Target density for ScGaIn2N4 (Cm): search over biaxial strain in the (001) plane

For ScGaIn2N4 (Cm), the biaxial strain in the (001) plane giving a density of 6.03 g/cm³ within 0.01 g/cm³ is located by calculations with LDA in CP2K. Runs can be performed at -1.5, -1, -0.5 and 0 %, and at no other setting.

Starting at 0 %, the calculation returns 6.00 g/cm³.

It is known that stretching a crystal usually lowers its density. As the value was too low, the search moved to -0.5 %, and the result was 6.03 g/cm³. The deviation from the target is within the tolerance. The search therefore ends.